The task is to find the biaxial strain in the (001) plane that brings the minimum direct gap of SiO2 (rutile) to 5.666 eV, within 0.030 eV, using PBEsol in VASP. Here the choice is fixed in advance: a run is possible at -3, -2, -1 and 0 % and at no other setting.

The first run, at 0 %, gives 5.318 eV. Because the first run used an extreme setting and undershot, every remaining candidate lies on the same side. Next up is -2 %, and it comes out at 5.675 eV. So we are within the tolerance of the target and can stop here. If we interpolate between the runs, we'd hit exactly 5.666 eV at roughly -1.95 %.